Calculations with MACE 0.3.16 at the MACE-MPA-0 level were carried out candidate by candidate to find which of 11 crystals of space group Amm2 has a transverse speed of sound of 0.98 km/s within 0.10 km/s. Earlier calculations provide the mean nearest-neighbour distance for every candidate, as summarized below.

| candidate | mean nearest-neighbour distance (Å) |
|---|---|
| ZrHfCo4SiGe3 | 2.387 |
| TaNbN2 | 2.216 |
| In4Sb3P | 2.722 |
| ZrNbGe2O6 | 1.957 |
| LaTaCoAu | 2.645 |
| Ga3Au | 2.730 |
| Nb2Mo2Si5Ge3 | 2.659 |
| ZrSiPb2O6 | 1.925 |
| Mn3Au3Sn2 | 2.799 |
| Ga2In2SbP3 | 2.501 |
| ScTiPt2 | 2.665 |

In earlier results for crystals of space group Amm2, crystals with a larger mean nearest-neighbour distance mostly had a lower transverse speed of sound, which guides the selection here.

1. A first calculation for Nb2Mo2Si5Ge3 gives 4.35 km/s.
2. With the result above the target, we turned to Ga3Au, whose mean nearest-neighbour distance of 2.730 Å is larger, and found 0.91 km/s.

This crystal is therefore the one that was looked for, and the search ends after two runs.